To find the volume per atom that brings the pressure of P (Pm-3m) to −6.9 GPa, within a tolerance of 1.0 GPa, a sequence of RPBE calculations was run with VASP 6.6.1. In practice this question can only be addressed at 13.041, 13.634, 16.005 and 16.598 Å³, since these are the only settings at which runs are possible.

At 13.041 Å³, the initial calculation yields 18.5 GPa. The result so far was too high, and since a smaller volume means a higher pressure, the next run used 13.634 Å³, which gave 10.7 GPa.

Linear estimation from the two most recent results places the target near 14.97 Å³. The closest setting on offer is 16.005 Å³, where the result is −6.7 GPa. As this result falls within the tolerance around the target of −6.9 GPa, the search stopped at this point.